The question to be answered is at which pressure the lattice parameter a of BN (zinc blende) reaches 3.6371 Å, within 0.0007 Å. It is answered by calculations with optB88-vdW in SIESTA. The settings at which a calculation may be performed are restricted to 0, 1.5, 3 and 4.5 GPa.

First, the calculation is carried out at 0 GPa. The result is 3.6418 Å.
It is known that pressure usually shortens the lattice parameters. With the current value too high, the setting is therefore moved to 1.5 GPa, and 3.6373 Å is obtained.
This is within the tolerance, and the search is ended.